Setting the mean nearest-neighbour distance of K2PbClF6 (Fm-3m) by varying the pressure

The task is to find the pressure that brings the mean nearest-neighbour distance of K2PbClF6 (Fm-3m) to 2.3719 Å, within 0.0020 Å. Each run is a calculation with PBEsol in Quantum ESPRESSO. Runs are possible at 0, 0.5, 1 and 2 GPa, and at no other setting.

At 0 GPa, the starting point, the value is 2.3896 Å. So far the result is too high. It is known that pressure usually brings the atoms closer together. The search therefore moves to 0.5 GPa. The value there is 2.3798 Å. A straight line through the two latest results suggests about 0.90 GPa. Since 1 GPa is the nearest setting, we run there. It gives 2.3710 Å. That value falls within the tolerance, and the search stops here.